## A crystal with a specified elastic constant C11 from among crystals of space group P4/mmm that contain carbon

The aim was to identify, among 12 crystals of space group P4/mmm that contain carbon, a crystal whose elastic constant C11 is 239.9 GPa to within 10.0 GPa, with each candidate calculated in turn by SevenNet-l3i5 in SevenNet 0.13.0.

Table entries below give the formation energy of each candidate as known from earlier calculations.

```
candidate  formation energy (eV/atom)
NbMoCN                         -0.363
TaNbC2                         -0.580
TiTaC2                         -0.834
TiRuCN                         -0.182
MgScHC                         -0.333
ZrHfCN                         -1.416
HfTaC2                         -0.845
TiMoCN                         -0.711
MgGaHC                          0.406
Hf2CN                          -1.463
HfWCN                          -0.560
ZrVC2                          -0.377
```

Earlier results for crystals of space group P4/mmm that contain carbon show that those with a higher formation energy mostly have a lower elastic constant C11. This guides the choice among the candidates.

The search starts with ZrVC2, which yields an elastic constant C11 of 450.9 GPa. The value lies above the target, and the next candidate, MgGaHC, has a higher formation energy of 0.406 eV/atom. It yields 232.5 GPa. This crystal is therefore the one that was looked for, and the search ends after two runs.